**Searching crystals of space group I-4m2 that contain oxygen for a wanted mean nearest-neighbour distance**

The aim here is to find, among 11 crystals of space group I-4m2 that contain oxygen, one with a mean nearest-neighbour distance of 1.6992 Å to within 0.0100 Å. Each candidate is calculated in turn using LDA in Quantum ESPRESSO. The candidates and their known mean atomic mass are as follows.

| candidate | mean atomic mass (u) |
|---|---|
| HfTiO4 | 48.4 |
| LiLaP2O7 | 29.1 |
| LiLaSb2O7 | 45.6 |
| TaNbIn2O8 | 52.6 |
| HfGeO4 | 52.5 |
| TaNbB2O8 | 35.3 |
| Hf2SiSnO8 | 52.6 |
| Si2CO2 | 20.0 |
| MoGeO4 | 38.8 |
| ZrHfSi2O8 | 37.8 |
| ZrHfO4 | 55.6 |

Earlier work on crystals of space group I-4m2 that contain oxygen suggests a helpful rule for them: where the mean atomic mass is higher, the mean nearest-neighbour distance is mostly larger as well. This guides the choice.

The first candidate is MoGeO4, with a mean nearest-neighbour distance of 1.9164 Å. Since the result is above the target, the next candidate should have a lower mean atomic mass. We pick Si2CO2 (20.0 u), which gives 1.7020 Å. So this crystal is the one sought, found in two runs.